Which of 8 crystals that contain gallium has an effective electron mass of 0.113 mₑ, within 0.020 mₑ? Effective electron mass is calculated one candidate at a time with GLLB-SC in GPAW 26.7.0. Before these runs, each structure was relaxed with PBEsol.

The minimum direct gap of each candidate is known from earlier calculations.

| candidate | structure | minimum direct gap (eV) |
|---|---|---|
| GaAl3N4 | I-42m | 5.5 |
| GaAgTe2 | I-42d | 0.8 |
| Ga3AlN4 | I-42m | 3.8 |
| ScAl2GaO6 | R3 | 7.7 |
| GaF3 | R-3c | 9.0 |
| AlGa2InAs4 | P-4m2 | 1.0 |
| Ga5As3P2 | Cm | 1.7 |
| Al2GaAs3 | I-4m2 | 2.2 |

For crystals that contain gallium, earlier results link a larger minimum direct gap mostly to a larger effective electron mass, which guides the next choice.

Beginning with ScAl2GaO6, the result is 0.482 mₑ. The result is too high, so Ga5As3P2 follows, its minimum direct gap smaller at 1.7 eV. Result 0.082 mₑ. Linear estimate from the last two results: minimum direct gap about 2.2 eV. Closest remaining is Al2GaAs3, at 2.2 eV, giving 0.138 mₑ. The search stops here. Judging by the results so far and the rule that guided the search, the wanted crystal has a minimum direct gap between 1.7 eV and 2.2 eV. None of the candidates not yet tried is in that range. The closest so far is Al2GaAs3, with 0.138 mₑ.